We ask at which biaxial strain in the (100) plane the volume per atom of Si2GeO6 (C2) reaches 13.30 Å³, within 0.02 Å³. We answer this with rigid-ion Morse calculations in LAMMPS. Calculations are available only at -2.25, -1.5, -0.75 and 0 %.

We start at -1.5 %. This gives 13.43 Å³.

The result to date is too high. The next step follows from the fact that stretching a crystal usually gives it more volume. Setting -2.25 % gives 13.30 Å³. The target, 13.30 Å³, is thus met within the tolerance. In total the search took two runs.